# Searching crystals that contain indium for a given band gap

The goal: among 14 crystals that contain indium, find a band gap of 1.618 eV. Within 0.100 eV is fine. The band gap comes from PBE, run in Quantum ESPRESSO 7.5, candidate by candidate. The geometries here were relaxed with PBEsol first. These calculations used them as they were. First, the mean atomic mass. We already have it for all of them:

| candidate | mean atomic mass (u) |
|---|---|
| InB2N3 (P3m1) | 29.74 |
| AlIn2SbN2 (Imm2) | 67.73 |
| Sc3InO6 (R3) | 34.57 |
| Al2In4SbP5 (Pm) | 65.82 |
| Zr2InBiTe2 (P-4m2) | 126.91 |
| Al3In2BN6 (Cm) | 33.79 |
| Al3InN4 (R-3m) | 31.47 |
| Ga2In2Sb3P (R3m) | 95.67 |
| GaInC3N6 (R3c) | 27.69 |
| YGa2InN4 (R3m) | 49.90 |
| Ga4InBi3P2 (R3m) | 108.26 |
| Sc3AlIn2N6 (Cm) | 39.63 |
| VInO4 (I4_1/a) | 38.29 |
| InAg (WC type) | 111.34 |

Earlier results on crystals that contain indium tell us something. Mean atomic masses and band gaps mostly move in opposite directions there. A higher mean atomic mass points to a smaller band gap. That guides the search.

1. For Al2In4SbP5, the band gap is 0.323 eV. That's our starting point.
2. Below target. Next is Al3InN4, whose mean atomic mass is lower, at 31.47 u. We get 2.785 eV.
3. Put a straight line through the last two results. It puts the target at a mean atomic mass of about 47.75 u. Of those left, YGa2InN4 comes closest, at 49.90 u. It gives 1.016 eV.
4. Linear estimate: a mean atomic mass of about 43.63 u. Closest remaining: Sc3AlIn2N6, at 39.63 u. Value: 1.372 eV.
5. A linear estimate from the last two results says: mean atomic mass near 32.53 u. The nearest candidate left is Al3In2BN6, with 33.79 u. Result: 1.659 eV.

This crystal fits. The search ends here.